For BN (wurtzite), we look for the thickness of a film with (11-20) faces at which the minimum direct gap comes to 3.940 eV, within 0.050 eV. Each run is a calculation with PBEsol in GPAW. Calculations are available only at the following settings: 3.8, 5.1, 6.4 and 7.6 Å.

Our starting point is 7.6 Å, which gives 4.158 eV. Since the first run already sat at one end of the range of settings and its value was too high, the remaining candidates all lie on one side of it. Of these, 5.1 Å comes next, and it gives 3.852 eV.

Since the target falls between the values at 5.1 Å and 7.6 Å, we try 6.4 Å, which lies between them, and obtain 3.968 eV. With this, the target of 3.940 eV is met within the tolerance, and the search is complete.